Strain along [110] under uniaxial stress needed for a given uniaxial stress in TiO2 (I4_1/amd)

At what strain along [110] under uniaxial stress does the uniaxial stress of TiO2 (I4_1/amd) come to 3.284 GPa, within a tolerance of 0.300 GPa? Calculations with PET-OMat-S+D3(BJ) in UPET are used to find out. Calculations for this entry are available only at -2, -1, +1 and +2 %.

The search begins at -1 %, where the result is -1.673 GPa. So far the result is too low. It is known that more stretching needs more tensile stress, so +1 % is the natural next step, and it gives 1.674 GPa.

A straight line through the last two runs reaches the target at about +2.0 %. The nearest available setting is +2 %, which gives 3.390 GPa. The result lies within the allowed deviation from the target, so the search ends after three runs.